For SrAl2SnO6 (I-42m), the pressure is sought at which the minimum direct gap comes to 1.50 eV within 0.01 eV. The runs use r2SCAN in VASP 6.6.1. Calculations are available only at the following settings: 0, 2, 4 and 6 GPa.

The search begins at 0 GPa, with a result of 1.44 eV. Because the first setting lay at the limit of the range and the value came out too low, only one side is left to search. The run at 2 GPa gives 1.47 eV. A straight line through the last two runs reaches the target at about 4.0 GPa. The nearest available setting, 4 GPa, gives 1.50 eV. With this value inside the tolerance, the search is complete after three runs.